### Identifying a crystal with a specified minimum direct gap among crystals that contain sulfur

The aim of this search is to find which of 13 crystals that contain sulfur has a minimum direct gap of 2.50 eV, within 0.10 eV. The minimum direct gap is calculated for one candidate at a time with PBEsol+D3(BJ) in SIESTA.

The candidates and their mean nearest-neighbour distances, as known from earlier calculations, are summarised below.

```
candidate   structure  mean nearest-neighbour distance (Å)
Zn6Cd2SeS7         Cm                                2.345
KLaS2            R-3m                                2.941
MgHgS2            R3m                                2.467
ZnCdS2O8         Amm2                                1.607
Cd3HgSe2S2       Pmm2                                2.542
Cu2S            Pn-3m                                2.088
Mg2ZnCdS4          Cm                                2.386
Li8S3O          Pm-3m                                2.218
Zn4SeS3            Pm                                2.308
GaS               R3m                                2.334
In2SeS            R3m                                2.590
CaCdS2O8         Amm2                                1.631
Zn2SeS           P3m1                                2.358
```

Earlier results for crystals that contain sulfur show that those with a larger mean nearest-neighbour distance mostly have a smaller minimum direct gap, and this guides the choice of candidates.

The search started from Li8S3O, for which the calculated minimum direct gap is 3.00 eV. The last result is too high, so a crystal with a larger mean nearest-neighbour distance was taken next: Mg2ZnCdS4, with a mean nearest-neighbour distance of 2.386 Å. It gave 2.44 eV. As this agrees with the target of 2.50 eV, the crystal in question is the one sought, found after two runs.